Among 11 mercury-doped crystals, I want the one whose change in volume per atom comes to 1.00 % within 0.20 %. The change in volume per atom is calculated with MACE-MPA-0+D3(BJ) in MACE 0.3.16, candidate by candidate. The distance to the site's neighbours of every candidate is known from earlier calculations. I list them here.

<table>
<tr><th>candidate</th><th>crystal structure</th><th>defect</th><th>mean distance to neighbours (Å)</th></tr>
<tr><td>Ga4SeS3</td><td>Cm</td><td>Hg-doped, cell of 32 atoms</td><td>2.63</td></tr>
<tr><td>AlGaBAs3</td><td>C222_1</td><td>Hg-doped, cell of 24 atoms</td><td>2.56</td></tr>
<tr><td>ScAlN2</td><td>R-3m</td><td>Hg-doped, cell of 32 atoms</td><td>2.27</td></tr>
<tr><td>ScGaO3</td><td>R3c</td><td>Hg-doped, cell of 40 atoms</td><td>2.39</td></tr>
<tr><td>Al7As5P2</td><td>R3m</td><td>Hg-doped, cell of 56 atoms</td><td>2.62</td></tr>
<tr><td>CsKScAgCl6</td><td>F-43m</td><td>Hg-doped, cell of 40 atoms</td><td>2.73</td></tr>
<tr><td>Sc3Al2GaN6</td><td>Cm</td><td>Hg-doped, cell of 24 atoms</td><td>2.26</td></tr>
<tr><td>GaInTe2</td><td>P-6m2</td><td>Hg-doped, cell of 32 atoms</td><td>2.85</td></tr>
<tr><td>Al4AsP3</td><td>Amm2</td><td>Hg-doped, cell of 32 atoms</td><td>2.57</td></tr>
<tr><td>Zn5Te4Se</td><td>R3m</td><td>Hg-doped, cell of 40 atoms</td><td>2.78</td></tr>
<tr><td>AlGaH6</td><td>Imma</td><td>Hg-doped, cell of 32 atoms</td><td>1.92</td></tr>
</table>

My choice follows earlier results for mercury-doped crystals, in which a larger distance to the site's neighbours mostly came with a smaller change in volume per atom. For Hg-doped AlGaH6, the first candidate, the change in volume per atom is 6.39 %. Above target, so I go to Hg-doped Al4AsP3, with a larger distance to the site's neighbours of 2.57 Å, and get 1.72 %. Linear estimate: a distance to the site's neighbours of about 2.67 Å. Among the remaining crystals Hg-doped Ga4SeS3 comes closest at 2.63 Å. It gives 1.57 %. The result is too high. Next is Hg-doped CsKScAgCl6, with a distance to the site's neighbours of 2.73 Å, which is larger. It gives 1.37 %. Since the value is too high, I pick Hg-doped Zn5Te4Se, whose distance to the site's neighbours is larger at 2.78 Å. Result: 1.07 %. This crystal meets the target of 1.00 %, and the search is over.